### Screening films that contain caesium by electron affinity

Problem: which of 11 films that contain caesium has an electron affinity of 1.680 eV, within 0.100 eV? The electron affinity is calculated with LDA in VASP, one candidate at a time. The table gives the band gap of the candidates, taken from earlier calculations.

| candidate | crystal structure | film | band gap (eV) |
|---|---|---|---|
| CsPbBr3(100) | I4/mcm | 15.9 Å | 2.0 |
| CsAg2Cl3(110) | – | 8 Å, Ag at the surface | 0.5 |
| CsTl2Cl3(110) | – | 8 Å, Tl at the surface | 2.2 |
| Cs2NaScF6(110) | Fm-3m | 6.1 Å | 6.0 |
| CsCl(110) | CsCl type | 16.8 Å | 4.6 |
| Cs2ICl(10-10) | R-3m | 10.1 Å | 3.1 |
| Cs2TiIBrCl4(100) | I4mm | 7.4 Å | 1.5 |
| CsRb2Cl3(110) | – | 8 Å, Rb at the surface | 4.2 |
| CsICl2(11-20) | R-3m | 12.0 Å | 2.1 |
| CsSc3Au2Te6(110) | C2/m | 12.0 Å | 0.5 |
| CsKO(110) | half-Heusler | 7.0 Å | 1.0 |

Within films that contain caesium, earlier results show that candidates with a larger band gap mostly have a smaller electron affinity. The next candidate is chosen accordingly.

1. The first candidate is CsSc3Au2Te6(110). Its electron affinity comes out at 4.450 eV.
2. Too high, so a larger band gap is chosen: Cs2ICl(10-10), at 3.1 eV. Result: 1.921 eV.
3. Since the value exceeds the target, we move to a larger band gap and take CsRb2Cl3(110), whose band gap is 4.2 eV. The result is 1.681 eV.

This is the crystal that was looked for. The search took three runs.